This part of the data set asks which of 14 crystals that contain palladium has a maximum atomic spin moment of 0.763 μB, within 0.100 μB. The maximum atomic spin moment is calculated for one candidate at a time with PW91 in SIESTA. The calculations use structures that had first been relaxed with PBE. Previous calculations provide the density of states near the Fermi level of each candidate. They are summarised in the table below.

```
candidate  structure  DOS within 0.2 eV of the Fermi level (states/eV per atom)
FePd         WC type                                                       1.01
FeCoPd2         Pmmm                                                       1.00
Mn2CoPd       P4/mmm                                                       0.43
Fe2CoPd       P4/mmm                                                       0.64
Ni3Pd           Cmmm                                                       1.69
CoPdRu2       P4/mmm                                                       1.37
MnFeNiPd        Pmmm                                                       0.96
CoPd           Fd-3m                                                       1.13
Co4Pd           Immm                                                       1.09
Co5Pd3         P-6m2                                                       1.06
Ni3Pd          Fm-3m                                                       1.59
FeNiPdIr        Pmmm                                                       0.87
CoNi2Pd       P4/mmm                                                       1.15
Co3Ni2Pd2        R3m                                                       1.32
```

Within crystals that contain palladium, previous results show an opposite trend between the two properties: as the density of states near the Fermi level increases, the maximum atomic spin moment mostly decreases. The next candidate is chosen with this in mind. The first candidate is FeNiPdIr, and its maximum atomic spin moment comes out as 3.096 μB. That is above the target. The next candidate therefore has a higher density of states near the Fermi level: Ni3Pd (Cmmm), at 1.69 states/eV per atom, which gives 0.742 μB. This crystal fits the search, and no further candidates are needed.